The pressure at which TaSiSnC (Pmm2) reaches the Fermi velocity I was after

At which pressure does the Fermi velocity of TaSiSnC (Pmm2) come to 3.983 ×10⁵ m/s, within 0.030 ×10⁵ m/s? I tried to answer this with PBE calculations in Quantum ESPRESSO. I could only run the calculations at 0, 2.5, 5, 7.5 and 10 GPa, so the answer has to come from those settings.

I began with 0 GPa, which gives 3.533 ×10⁵ m/s. Because I had started at an extreme setting and fallen short, there was only one direction left to go. I moved to 5 GPa and obtained 3.843 ×10⁵ m/s. Drawing a straight line through the last two results, I expect the target near 7.3 GPa. I ran the closest available setting, 7.5 GPa, and got 3.969 ×10⁵ m/s. Since this is within the tolerance, there was no need for another run.

Laid out in one place, and in the order in which they were made, the runs look like this.

| pressure (GPa) | mean Fermi velocity (×10⁵ m/s) |
|---|---|
| 0 | 3.533 |
| 5 | 3.843 |
| 7.5 | 3.969 |